Our goal is a formation energy of -1.815 eV/atom, within 0.100 eV/atom, among 11 crystals that contain cerium. We run PBEsol in VASP 6.6.1 on one candidate at a time.

The table below lists the volume per atom of each candidate, taken from earlier calculations.

```json
[
  {"candidate": "CeGa2Ni2 (I4/mmm)", "volume per atom (Å³)": 16.322},
  {"candidate": "KCeRu2O6 (P4/mmm)", "volume per atom (Å³)": 11.779},
  {"candidate": "CeTi (R-3m)", "volume per atom (Å³)": 20.629},
  {"candidate": "Ce2HfO6 (Immm)", "volume per atom (Å³)": 12.227},
  {"candidate": "CeScO3 (P3m1)", "volume per atom (Å³)": 12.965},
  {"candidate": "Ce3In (Cu3Au type)", "volume per atom (Å³)": 25.876},
  {"candidate": "Ce2AlRuO6 (P4/mmm)", "volume per atom (Å³)": 11.162},
  {"candidate": "Ce2AlBiO6 (P4/mmm)", "volume per atom (Å³)": 13.506},
  {"candidate": "Ce3ZrO8 (C2/c)", "volume per atom (Å³)": 12.646},
  {"candidate": "Ce2AsO2 (I4/mmm)", "volume per atom (Å³)": 17.810},
  {"candidate": "CeNiSn (P6_3/mmc)", "volume per atom (Å³)": 21.086}
]
```

Among crystals that contain cerium, a larger volume per atom mostly goes with a higher formation energy, according to earlier results. That helps us decide which candidate to try.

1. First we calculate CeNiSn and get -0.528 eV/atom.
2. The value is above the target, so we go to a smaller volume per atom. CeGa2Ni2, with 16.322 Å³, gives -0.490 eV/atom.
3. The result for CeGa2Ni2 breaks the rule of thumb, a reminder that the volume per atom is not the only factor. The search continues. To bring the result down, we choose KCeRu2O6, whose volume per atom of 11.779 Å³ is smaller. Its result is -1.802 eV/atom.

Its value is close enough to -1.815 eV/atom, which makes it the crystal we wanted. The search took three runs.